# Finding the pressure that gives ScAl2 (cubic Laves) a target mean nearest-neighbour distance

The question here is at which pressure the mean nearest-neighbour distance of ScAl2 (cubic Laves) reaches 2.7894 Å, within 0.0040 Å. We answer it with PBEsol calculations in GPAW 26.7.0. Runs can be done at 0, 3, 6 and 9 GPa, but not at any setting in between or beyond.

Our starting point is 0 GPa, which gives 2.8154 Å.

The value we have is too high, and we know that pressure usually brings the atoms closer together. That points us to 6 GPa. This run gives 2.7618 Å.

From a straight line through the two latest results, the target should be reached at about 2.9 GPa. Running at 3 GPa, the nearest option, gives 2.7870 Å.

That meets the target of 2.7894 Å. The search is complete after three runs.

The table below lists every run described above, in the order in which they were made.

```
pressure (GPa),mean nearest-neighbour distance (Å)
0,2.8154
6,2.7618
3,2.7870
```